### Search over biaxial strain in the (001) plane for a set mean nearest-neighbour distance of FeS2 (Pnnm)

FeS2 (Pnnm): which biaxial strain in the (001) plane gives a mean nearest-neighbour distance of 2.195 Å, to within 0.003 Å? Calculations with r2SCAN in VASP 6.6.1 should answer this. The available settings are -2, -1, 0, +1 and +2 %. No runs are possible between or beyond them.

Starting at 0 % gives 2.213 Å. -2 % next, because the value is too high and stretching a crystal usually moves its atoms apart. Result: 2.178 Å. A straight line through the last two runs reaches the target at about -1.0 %. Nearest available setting is -1 %, which gives 2.195 Å. This is close enough to 2.195 Å, so the search ends here, after three runs.